Finding the biaxial strain in its plane that gives Mg2Cd2I5Cl3 (single layer) the wanted ionisation energy

Which biaxial strain in its plane gives Mg2Cd2I5Cl3 (single layer) an ionisation energy of 6.389 eV, within 0.010 eV? Calculations with PBEsol in GPAW will tell us. The runs available to us cover 0, +1, +2 and +4 %, and nothing in between.

The first run, at +1 %, gives 6.179 eV.

The result is too low. To find out which way to go, we need a second point, taken at +4 %, and it comes out at 6.389 eV. This one meets the target, since +4 % gives 6.389 eV, and we needed two runs to get there.